A screen of crystals with the antifluorite structure for a chosen maximum zone-centre phonon frequency without LO shift

Using VASP 6.6.1 with AM05, we go through 8 crystals with the antifluorite structure, one at a time, to find a maximum zone-centre phonon frequency without LO shift of 706.18 cm⁻¹ within 10.00 cm⁻¹.

For each candidate, the volume per atom is known from earlier calculations and appears below.

| candidate | volume per atom (Å³) |
|---|---|
| Cd2C | 16.20 |
| Li2S | 15.42 |
| Mg2Ge | 21.62 |
| Be2C | 6.70 |
| Mg2C | 13.33 |
| Li2O | 8.19 |
| Mg2Sn | 25.86 |
| Zn2C | 11.26 |

In earlier results for crystals with the antifluorite structure, volume per atom and maximum zone-centre phonon frequency without LO shift mostly move in opposite directions: a larger volume per atom tends to mean a lower maximum zone-centre phonon frequency without LO shift.

Our first calculation is for Li2S, and it gives a maximum zone-centre phonon frequency without LO shift of 375.48 cm⁻¹.

With the result below the target, the next choice is Be2C, which has a smaller volume per atom of 6.70 Å³. Its result is 712.71 cm⁻¹.

This is close enough, so the search ends with this crystal after two runs.